## Screening of crystals of four elements with respect to effective electron mass

The aim was to find which of 11 crystals of four elements has an effective electron mass of 0.134 mₑ to within 0.020 mₑ. Candidates were calculated one after another with the unnamed code at the r2SCAN+D3(BJ) level.

For each candidate, the band gap obtained in earlier calculations is summarized in the table below.

```
candidate           band gap (eV)
AlGaCu2Te4 (I-4)              1.0
Zn2AlCuS4 (I-42m)             2.3
LiIn2AgS4 (I-4)               1.8
BiSbSe2S (P2/m)               0.3
Ca2TaSbO6 (I4/m)              1.8
Na4SeSO8 (F222)               4.7
SiGeSn2O8 (P-1)               2.5
YScV2O8 (I-4)                 2.9
SrAgBiSe3 (P2_1/m)            1.2
GaInTeSe (P-6m2)              0.7
BaInIO2 (Cmcm)                2.9
```

The choice of the next candidate was based on earlier results for crystals of four elements, according to which a larger band gap is mostly accompanied by a larger effective electron mass.

The first candidate was YScV2O8, for which an effective electron mass of 2.156 mₑ was obtained. A crystal with a smaller band gap was required, since the result was too high. For BiSbSe2S, with 0.3 eV, the calculation yielded 0.146 mₑ. Agreement within the tolerance was thereby obtained, and the search among the crystals was ended after two runs.